Here we search 12 crystals that contain aluminium for a mean nearest-neighbour distance of 2.6284 Å, allowing 0.0300 Å either way. Every calculation is a PET-OMat-S run in UPET, made for one candidate before moving on.

Each candidate's mean atomic mass is available in advance, and the values are set out below.

| candidate | structure | mean atomic mass (u) |
|---|---|---|
| AlIn2AsP2 | P3m1 | 65.6 |
| Y2AlNi2 | Immm | 64.4 |
| Al3GaIn2Sb6 | Cm | 92.6 |
| AlGaAu | half-Heusler | 97.9 |
| Al4Pt3Ir | R3 | 110.7 |
| Al3Bi2As | P3m1 | 95.6 |
| AlGa2InP4 | Pm | 50.6 |
| YAl3O6 | R3 | 26.6 |
| AlGaInSb3 | Imm2 | 96.1 |
| AlGaFe4O8 | F-43m | 32.0 |
| Sc8Al2GaInN12 | P-1 | 31.9 |
| YAlGaInO6 | R3 | 39.6 |

In earlier results for crystals that contain aluminium, those with a higher mean atomic mass have mostly had a larger mean nearest-neighbour distance, so we choose candidates with this in mind.

We begin with AlGaFe4O8, and its mean nearest-neighbour distance is found to be 1.9156 Å. That is too low, so we turn to a crystal with a higher mean atomic mass: AlGaAu, whose mean atomic mass is 97.9 u. It gives 2.6468 Å. This is the crystal we were looking for, so the search ends here.